At which isotropic strain does the pressure of ZrB2 (P6/mmm) reach -17.5 GPa, within 1.0 GPa? We answer this with PBE calculations in the unnamed code. The calculations can be set up for the following settings and no others: -3, -2.5, -2, -1.5, -1, -0.5, +0.5, +1, +1.5, +2, +2.5 and +3 %.

Starting at +1 % gives -6.7 GPa. It is known that compressing the lattice raises the pressure. The value so far is too high, so the next run uses +2 %, with a result of -12.6 GPa. A straight line through the last two points hits the target at about +2.83 %. At +3 %, the closest available, we obtain -17.8 GPa. The deviation from the target of -17.5 GPa is within the tolerance, so no further runs are needed.